# Share of Fe replaced by Co needed for a given lattice parameter a in TiFe (CsCl type)

Goal: find the share of Fe replaced by Co at which the lattice parameter a of TiFe (CsCl type) reaches 2.960 Å, within 0.001 Å. Calculations with PET-OMat-S in UPET. Only 0, 25, 50, 75 and 100 % are open for calculation.

The first calculation, at 75 %, returns 2.973 Å. Result too high, direction unknown. At 50 %: 2.966 Å.

Drawing a line through the last two results gives about 29 %. At 25 % the result is 2.960 Å. Close enough to the target of 2.960 Å. Search finished.